## Identifying a crystal with a given formation energy among crystals of space group Cm

To determine which of 10 crystals of space group Cm has a formation energy of −1.229 eV/atom (tolerance 0.040 eV/atom), successive PET-OMat-S+D3(BJ) calculations were performed in UPET, one candidate at a time.

Values of volume per atom for each candidate, taken from earlier calculations, are listed below.

```
candidate    volume per atom (Å³)
AlGaIn3AsP4                23.729
Sb2As2Te3S3                25.548
Al8Se5S3                   23.418
GaAlN2                     10.951
TaNb2N3                    10.826
Cs6ZnSnSe6                 40.254
Al2Ga4Se3S3                22.984
MgMnSe2                    25.218
In2AsP                     27.021
BeCd5SeS5                  23.518
```

Among crystals of space group Cm, earlier results show that a larger volume per atom generally goes with a higher formation energy. This trend guided the choice of candidates.

The search started with AlGaIn3AsP4, yielding −0.281 eV/atom. To lower the value, a candidate with a smaller volume per atom was selected. TaNb2N3, with 10.826 Å³, gave −1.236 eV/atom. As the value lies within the tolerance, this is the crystal sought, found after two runs.